**Finding the pressure that gives BaSrTi2O6 (Pm) a desired band gap**

To find out which pressure gives BaSrTi2O6 (Pm) a band gap of 2.138 eV, within 0.020 eV, we carry out a series of PBE calculations in GPAW 26.7.0. Calculations are available only at the following settings: 0, 2, 4 and 6 GPa.

At 6 GPa, the first run gives 1.971 eV.

The opening run was placed at the edge of the range of settings. Its result fell short of the target, which leaves only the settings on one side to explore. Moving to 2 GPa gives 2.090 eV.

Drawing a straight line through the two most recent results, the target lies at roughly 0.4 GPa. At the nearest setting, 0 GPa, the result is 2.172 eV.

Between 0 GPa and 2 GPa the result passes through 2.138 eV, but no available setting lies close enough to it. The best we can offer is 0 GPa, which gives 2.172 eV. If the results change linearly between the two settings, the target would be met at about 0.8 GPa.